For HfTe2 (CdI2 type), which strain along [11-20] under uniaxial stress brings the Fermi velocity to 3.87 ×10⁵ m/s, within 0.02 ×10⁵ m/s? Each trial is an r2SCAN+rVV10 calculation in VASP. Before these calculations, the structures had been relaxed with r2SCAN+D3(BJ). The available settings are -1.6, -0.8, 0 and +0.8 %. There are no runs at any other setting.

First run, at 0 %: 3.70 ×10⁵ m/s. That is too low, and one run does not tell us which way to go. So a second run at -0.8 %: it gives 3.87 ×10⁵ m/s. Inside the tolerance. The search finishes after two runs.